### Biaxial strain in the (001) plane as a control on the minimum direct gap of Cd2PbF6 (I4/mmm)

We sought the biaxial strain in the (001) plane at which the minimum direct gap of Cd2PbF6 (I4/mmm) reached 3.371 eV to within 0.020 eV, using PBEsol calculations in CP2K. The search was limited to the settings for which runs were possible, namely -1.5, 0, +1.5 and +3 %.

At 0 %, the first result was 3.241 eV. The result fell short of the target. To find the direction, a second run followed at +1.5 %, which gave 3.101 eV. A straight line through the last two runs reached the target at about −1.4 %. The nearest available setting was −1.5 %, which gave 3.374 eV. It was within the tolerance, so the search stopped there.

All runs are collected in the following table in the order they were carried out.

| strain (%) | minimum direct gap (eV) |
|---|---|
| 0 | 3.241 |
| 1.5 | 3.101 |
| −1.5 | 3.374 |